This section searches 12 films that contain antimony for one whose ionisation energy is 5.818 eV, within 0.030 eV. Each candidate is calculated separately with PBEsol in GPAW 26.7.0. Values of band gap from earlier calculations are available for all candidates and are given below.

\begin{tabular}{lrrr}
\hline
candidate & crystal structure & film & band gap (eV) \\
\hline
K3SbS4(001) & I-43m & 19.2 Å & 2.1 \\
BaSbBr(010) & Fdd2 & 7.7 Å & 0.3 \\
Ga4InSb2As3(010) & Cm & 4.2 Å & 1.3 \\
Al3BiSbAs(11-20) & P3m1 & 8.6 Å & 0.6 \\
In3Sb2P(010) & Imm2 & 6.7 Å & 0.3 \\
Ga2In2SbAsN2(11-20) & – & 7 Å, Sb at the surface & 0.2 \\
ZnSiSbAs(11-20) & – & 8 Å, As at the surface & 0.3 \\
Al6SbAsP4(010) & Cm & 11.9 Å & 0.6 \\
In4SbAsP2(010) & Cm & 8.6 Å & 1.0 \\
Ga3SbAs2(100) & Imm2 & 8.2 Å & 0.8 \\
Al2Ga3Sb3As2(010) & Cm & 8.4 Å & 0.8 \\
AlIn2SbAs2(11-20) & P3m1 & 8.6 Å & 0.9 \\
\hline
\end{tabular}

Previous results for films that contain antimony show band gap and ionisation energy rising together in most cases, those with a larger band gap having a higher ionisation energy. This was used to direct the search.

The first calculation, for In3Sb2P(010), yields an ionisation energy of 4.806 eV. This result is too low, so a crystal with a larger band gap is taken next: In4SbAsP2(010), with 1.0 eV. It gives 4.977 eV. The result lies below the target, so K3SbS4(001), whose band gap is larger at 2.1 eV, is calculated next. It yields 5.800 eV. Its value lies within the tolerance, and it is thus the crystal sought.